The question is at which strain along [001] under uniaxial stress the minimum direct gap of CaSiO3 (cubic perovskite) reaches 5.09 eV, within 0.01 eV. I answered it with PBEsol+D3 calculations in SIESTA 5.4.2. Keep in mind that I can only compute at -4.5, -3, -1.5 and 0 %.

I started at -4.5 % and got 5.19 eV. With the first run placed at one end of the range of settings and its result too high, all remaining candidates lie on a single side. Among them, -1.5 % comes next, and it gives 5.00 eV. The straight line through the last two results hits the target around -2.9 %. The closest setting is -3 %, and that gives 5.09 eV. That meets the target within the tolerance, after three runs.